The question here is at which biaxial strain in the (0001) plane the maximum zone-centre phonon frequency without LO shift of BaSi2 (CdI2 type) reaches 405.8 cm⁻¹, to within 4.0 cm⁻¹. We answer it with revPBE calculations in GPAW 26.7.0. We can run calculations at -4.5, -3, -1.5 and 0 % and at no other settings.

The search begins with a run at 0 %, giving 378.4 cm⁻¹.

The first setting tried sits at the edge of the range, and the result was too low. Only settings on one side are left to try. -1.5 % comes next and yields 403.3 cm⁻¹.

The result lies within the tolerance, which ends the search after two runs.